For GaSe (NiAs type), a mean nearest-neighbour distance of 2.7916 Å is wanted, within 0.0010 Å. The biaxial strain in the (11-20) plane that gives it is found from PBE calculations in GPAW 26.7.0. Runs are possible only at 0, +1, +2 and +3 %.

At 0 %, a first value of 2.7810 Å is obtained.

+2 % is chosen next. The reason is that the current value is too low and stretching a crystal usually moves its atoms apart. The run at +2 % gives 2.8007 Å.

The last two runs are joined by a straight line. It meets the target at about +1.1 %. At +1 %, the nearest setting, 2.7910 Å is found.

This lies within the tolerance of the target. The search is finished after three runs.